Question: at which uniaxial strain along z does the pressure of CdS (zinc blende) reach -0.29 GPa, within 0.10 GPa? Answered by calculations with PBE in the unnamed plane-wave code. Given: calculations can be carried out at -3, -2.5, -2, -1.5, -1, -0.5, +0.5, +1, +1.5, +2, +2.5 and +3 % and at no intermediate or further setting.

The first run is at -1.5 % and gives 0.83 GPa.

Result so far: too high. Known relation: stretching a crystal lowers the pressure in it. Next setting accordingly: -1 %. Value: 0.55 GPa.

By a straight line through the last two points, the target lies at about +0.50 %. Next run at +0.5 %, the nearest possible setting, gives -0.26 GPa.

That meets the target of -0.29 GPa within the tolerance, so no further run is needed.